An effective electron mass of 0.647 mₑ, within 0.020 mₑ, is wanted from one of 16 crystals that contain aluminium. Calculations with PBEsol in VASP 6.6.1 test the candidates one after another. From earlier calculations, the candidates have these minimum direct gaps:

| candidate | structure | minimum direct gap (eV) |
|---|---|---|
| YSc2Al3N6 | Amm2 | 0.92 |
| Al8Sb3AsP4 | R3m | 0.49 |
| Al4GaB7N12 | P3m1 | 2.73 |
| ScAlB2N4 | R3m | 2.69 |
| AlSbP2 | Cm | 0.63 |
| AlBN2 | Pca2_1 | 4.31 |
| BeAl2SiN4 | I-42m | 3.27 |
| Al3BN4 | P-43m | 3.24 |
| Na2AlGaO4 | Pc | 3.43 |
| Al2Ga2InN5 | Cm | 1.60 |
| Al3InO6 | C2/m | 3.32 |
| Sc2AlIn3N6 | C2/m | 2.08 |
| GaAl3N4 | P-4m2 | 3.24 |
| ScAl2InN4 | Cm | 2.38 |
| AlGa5As3P3 | Cm | 1.04 |
| AlGaCdSe4 | I-4 | 1.78 |

For crystals that contain aluminium, earlier results show that a larger minimum direct gap mostly goes with a larger effective electron mass. This guides the choice.

Starting with Al3BN4, we obtain 0.462 mₑ. The value is too low. Next comes Na2AlGaO4, whose minimum direct gap is larger, at 3.43 eV. It gives 0.388 mₑ. The result for Na2AlGaO4 moved away from the target, against the rule of thumb. So minimum direct gap is not all that counts. The search goes on. Since the value is too low, the next candidate has a larger minimum direct gap. That is AlBN2, with 4.31 eV. Its result is 0.658 mₑ. That matches the target of 0.647 mₑ. The search ends here.